Search among crystals of space group Amm2 that contain oxygen for a crystal with a given Young's modulus

Calculations with SevenNet-l3i5+D3(BJ) in SevenNet 0.13.0 were run on one candidate at a time to find which of 11 crystals of space group Amm2 that contain oxygen had a Young's modulus of 74 GPa, within 4 GPa. For each candidate, mean nearest-neighbour distance was available from earlier calculations and is shown here.

```
candidate     mean nearest-neighbour distance (Å)
Rb2KTa3B2O12                                1.857
Ca8Bi3AsO2                                  2.640
Ca8BiAs3O2                                  2.591
RbHf2AlS5O                                  2.296
Ba3HfTi2O9                                  2.111
Sr2ZrTiO6                                   2.076
ScNbPb2O6                                   2.053
ScTaPb2O6                                   2.060
SrTi2PbO6                                   2.040
RbK2Ta3B2O12                                1.853
ScVPb2O6                                    1.976
```

In earlier results for crystals of space group Amm2 that contain oxygen, a lower Young's modulus was mostly found where the mean nearest-neighbour distance was larger. This trend guided the search.

Rb2KTa3B2O12 was calculated first and gave 178 GPa.

To bring the value down toward the target, Ca8BiAs3O2 was taken next for its larger mean nearest-neighbour distance of 2.591 Å. The result was 73 GPa.

This crystal met the tolerance, and the search ended with it. In total, two runs were made.